The search covers 15 crystals of space group R-3m. The target is a band gap of 1.410 eV with a tolerance of 0.200 eV, and each candidate is calculated singly with revTPSS in VASP 6.6.1. All calculations start from structures that had been relaxed with r2SCAN. The following table gives the known mean atomic mass of each candidate.

```json
[
  {"candidate": "CuRhO2", "mean atomic mass (u)": 49.6},
  {"candidate": "B6O", "mean atomic mass (u)": 11.6},
  {"candidate": "CsMgBr3", "mean atomic mass (u)": 79.4},
  {"candidate": "Pb2SeS", "mean atomic mass (u)": 131.4},
  {"candidate": "Mg3InAg4", "mean atomic mass (u)": 77.4},
  {"candidate": "Hf8C5", "mean atomic mass (u)": 114.5},
  {"candidate": "Sc3Zn2AlO8", "mean atomic mass (u)": 30.0},
  {"candidate": "CsMgCl3", "mean atomic mass (u)": 52.7},
  {"candidate": "Sc2AlIn2N5", "mean atomic mass (u)": 41.7},
  {"candidate": "NbWSi2", "mean atomic mass (u)": 83.2},
  {"candidate": "Zr4CN3", "mean atomic mass (u)": 52.4},
  {"candidate": "VGaSe2", "mean atomic mass (u)": 69.7},
  {"candidate": "Hf4CN3", "mean atomic mass (u)": 96.0},
  {"candidate": "Zn2AlGa3O8", "mean atomic mass (u)": 35.4},
  {"candidate": "Nb5CN4", "mean atomic mass (u)": 53.3}
]
```

For crystals of space group R-3m, the band gap has mostly decreased as the mean atomic mass increased in earlier results. The choice of the next candidate follows this pattern. The search starts with CuRhO2, which gives 0.793 eV. Since the result is too low, a candidate with a lower mean atomic mass is chosen. Zn2AlGa3O8 has a mean atomic mass of 35.4 u and gives 2.871 eV. A straight line through the last two results puts the target at a mean atomic mass of about 45.4 u. Of the remaining candidates, Sc2AlIn2N5 comes nearest, with 41.7 u. It gives 1.432 eV. With this result the sought crystal is found. The search is complete.